# Finding the biaxial strain in the (001) plane that gives Mg2Cd2Te3Se (Fmm2) a chosen band gap

For Mg2Cd2Te3Se (Fmm2), the question is at which biaxial strain in the (001) plane the band gap reaches 1.240 eV, within 0.005 eV. Calculations with PBEsol in VASP answer it one run at a time. The calculations can only be carried out at a fixed set of settings, namely 0, +0.8, +1.6 and +2.4 %.

At 0 %, the starting point, the result is 1.344 eV. The first run already used a setting at one end of the available range, and its result came out too high. That leaves only settings on one side to try, so the next run uses +0.8 %. It gives 1.338 eV.

The result has moved toward the target but has not reached it, so we continue to +2.4 % and get 1.237 eV. That result lies within the tolerance, and the search ends here, after three runs.